Among 11 films that contain silicon, which one has an ionisation energy of 5.506 eV, within 0.080 eV? Calculations with r2SCAN in GPAW check one candidate at a time. Each candidate has a known band gap from earlier calculations. See the table.

| candidate | crystal structure | film | band gap (eV) |
|---|---|---|---|
| HfSiO4(010) | Cmmm | 9.8 Å | 1.698 |
| HfSiC2(11-20) | R3m | 8.2 Å | 0.964 |
| Si3Ge2SnC2(11-20) | P3m1 | 3.6 Å | 1.170 |
| SiGe4(100) | C2/m | 5.7 Å, H-capped | 2.036 |
| CuSiAsS(11-20) | R3m | 7.5 Å | 0.653 |
| Al2Si2O7(001) | C2/c | 13.2 Å | 5.507 |
| MgSiAs2(110) | I-42d | 8.4 Å | 1.116 |
| Si2GeC5(010) | Cm | 6.0 Å | 0.572 |
| CdSiTeC(11-20) | R3m | 3.9 Å | 1.623 |
| CdSiSbN(11-20) | P3m1 | 9.8 Å | 0.976 |
| SiC(11-20) | wurtzite | 6.2 Å, H-capped | 3.855 |

We choose by band gap. For films that contain silicon, a larger band gap has mostly gone with a higher ionisation energy.

1. Start with Al2Si2O7(001). The result is 6.896 eV.
2. Above the target. The next candidate, SiC(11-20), has a smaller band gap of 3.855 eV. It gives 5.476 eV.

This crystal fits. The search stops here.